**Finding a crystal with the right mean nearest-neighbour distance among crystals that contain tin**

Among 16 crystals that contain tin, which one has a mean nearest-neighbour distance of 2.4620 Å, within 0.0400 Å? We calculate the mean nearest-neighbour distance one candidate at a time with r2SCAN in VASP.

The table below gives the mean atomic mass, which we already have for each candidate.

```
candidate,structure,mean atomic mass (u)
Cu5PdSn2,Pmm2,83
CdSiGeSnO7,P1,40
In5Ag4AuSn2,Cm,120
CdSnBiSb,I2_12_12_1,140
Ge5SnN8,R-3m,42
Ag12SnSb3,Fmm2,111
Ni2AgSn,F-43m,86
ZnSn2S3,P-3m1,66
Si7GeSn4,Cm,62
SnC,WC type,65
NaSn3,Cu3Au type,95
Sn2Pb3Se5,C2/m,125
Ge5Sn3,P-43m,90
Si3Ge2Sn3C4,Cm,53
GeSnTe4,Cmc2_1,117
ZnSn4Te5,I4/mmm,118
```

Among earlier results for crystals that contain tin, those with a higher mean atomic mass mostly have a larger mean nearest-neighbour distance, so that is what guides the choice here.

The first calculation is for In5Ag4AuSn2, and the result is 2.9043 Å. The result is too high, so a crystal with a lower mean atomic mass comes next: Ge5Sn3, with a mean atomic mass of 90 u. It gives 2.5585 Å. Drawing a straight line through the last two points, the target should sit near a mean atomic mass of 82 u. The closest remaining candidate is Cu5PdSn2, at 83 u, which gives 2.6433 Å. The rule of thumb let us down with Cu5PdSn2, whose result moved away from the target. The mean atomic mass is only part of the picture, and we continue. We're above the target, so we pick ZnSn2S3, whose mean atomic mass of 66 u is lower. That gives 2.7460 Å. That went the wrong way: ZnSn2S3 takes us further from the target, which shows the mean atomic mass alone doesn't decide it. We keep going. We're above the target, so we pick Ge5SnN8, whose mean atomic mass of 42 u is lower. That gives 1.9434 Å. Following a straight line through the last two results lands at a mean atomic mass near 58 u. Si7GeSn4, at 62 u, is the nearest remaining match, and it gives 2.4607 Å. That matches the target of 2.4620 Å, so this is the crystal the search was after.